### Control of mean nearest-neighbour distance in AlAs (zinc blende) by pressure

The task is to find the pressure at which AlAs (zinc blende) has a mean nearest-neighbour distance of 2.427 Å, to within 0.004 Å. Calculations with r2SCAN, run in VASP 6.6.1, are used for this. Calculations are available only at the following settings: 0, 2, 4 and 8 GPa.

The first run, at 0 GPa, gives 2.458 Å. Result so far: too high. Physical basis for the next step: pressure usually brings the atoms closer together. Next setting: 2 GPa, giving 2.438 Å. A straight line through the last two points puts the target near 3.1 GPa. We run at 4 GPa, the nearest available setting, and obtain 2.420 Å. Neither 2 GPa nor 4 GPa gives a result within the tolerance, although these neighbouring settings bracket the target of 2.427 Å. Of the two, 4 GPa is closer, with 2.420 Å. Interpolating linearly between them gives about 3.2 GPa for the target.